The question was at which pressure Co (fcc) would have a density of 9.4 g/cm³, to within 0.1 g/cm³. Calculations with r2SCAN in VASP 6.6.1 were used to answer it. We were able to run the calculations at 0, 5, 10 and 20 GPa and at no other settings.

I started at 0 GPa, which gave 9.0 g/cm³.

At this point the value was too low. From physics, pressure raises the density. Following this, 10 GPa was run next and gave 9.4 g/cm³. Since this lay within the tolerance, no further runs were needed, and two runs had been made in total.